Among 9 crystals of three elements, the search looks for one with a formation energy of -1.5027 eV/atom, within 0.1000 eV/atom. Each candidate is calculated separately with LDA in SIESTA.

The following table lists the mean nearest-neighbour distance for each candidate, taken from earlier calculations.

<table>
<tr><th>candidate</th><th>structure</th><th>mean nearest-neighbour distance (Å)</th></tr>
<tr><td>Mn2AlAu</td><td>P4/mmm</td><td>2.63</td></tr>
<tr><td>NaZnF3</td><td>Pnma</td><td>2.05</td></tr>
<tr><td>BaZrO3</td><td>cubic perovskite</td><td>2.25</td></tr>
<tr><td>Ba3SnO4</td><td>I4/mmm</td><td>2.37</td></tr>
<tr><td>ZnCO3</td><td>R-3c</td><td>1.45</td></tr>
<tr><td>ZrTiS4</td><td>P-4m2</td><td>2.46</td></tr>
<tr><td>ZnCdSe2</td><td>R3m</td><td>2.49</td></tr>
<tr><td>Hg6TeSe5</td><td>R3</td><td>2.64</td></tr>
<tr><td>TaSbO5</td><td>I4mm</td><td>1.89</td></tr>
</table>

In crystals of three elements, the formation energy is mostly higher when the mean nearest-neighbour distance is larger, as earlier results show. The search uses this trend to pick candidates.

1. For Hg6TeSe5, the first candidate, the result is -0.2024 eV/atom.
2. The result lies above the target. Next is BaZrO3, whose mean nearest-neighbour distance of 2.25 Å is smaller, and the calculation gives -3.8243 eV/atom.
3. A straight line through the last two results puts the target at a mean nearest-neighbour distance of about 2.50 Å. Of the remaining candidates, ZnCdSe2 comes nearest, at 2.49 Å, and gives -0.5239 eV/atom.
4. From the last two results, a linear estimate puts the target at about 2.42 Å in mean nearest-neighbour distance. Among those left, ZrTiS4 is nearest at 2.46 Å, and its result is -1.4331 eV/atom.

This crystal is the one that was looked for, and the search ends after four runs.